A target longitudinal speed of sound among crystals of four elements

This section searches 12 crystals of four elements for one with a longitudinal speed of sound of 1.851 km/s, to within 0.200 km/s. Candidates are calculated one at a time with PET-OMat-S in UPET 0.3.1.

Earlier calculations give the mean nearest-neighbour distance for each candidate, as shown in the following table.

```
candidate	structure	mean nearest-neighbour distance (Å)
NaAlHg2S4	I-42m	2.41
Pd4Ir4Si7Ge	Pm	2.43
Cs2SnPbI6	Pmn2_1	3.34
Sc2AlInN4	R-3m	2.21
CuAgAs2S2	Pmn2_1	2.32
Mg2HgTe2Se	I-4m2	2.73
BaCaLi2As2	P-3m1	2.85
AlTlAg2S4	I-4	2.39
Zn2SnTe2Se	P-3m1	2.88
Cs2Ag2IBr5	Fmm2	2.88
Mn2Al4GaNi	Pmmm	2.61
Ga3In4AsP6	R3m	2.48
```

For crystals of four elements, it is known from earlier results that the mean nearest-neighbour distance and the longitudinal speed of sound mostly move in opposite directions: those with a larger mean nearest-neighbour distance tend to have a lower longitudinal speed of sound. This served as a guide in choosing.

For CuAgAs2S2, the first candidate, the longitudinal speed of sound is 4.026 km/s. With the result too high, Mg2HgTe2Se is chosen next for its larger mean nearest-neighbour distance of 2.73 Å. It gives 3.350 km/s. As this is above the target, the next candidate is Zn2SnTe2Se, whose mean nearest-neighbour distance of 2.88 Å is larger. Its calculation yields 3.463 km/s. Against the rule of thumb, Zn2SnTe2Se lies further from the target than the previous candidate. Evidently the mean nearest-neighbour distance is not all that counts, and further candidates are considered. With the result too high, Cs2SnPbI6 is chosen next for its larger mean nearest-neighbour distance of 3.34 Å. It gives 1.798 km/s. This value meets the target within the tolerance, so this crystal is the one being looked for.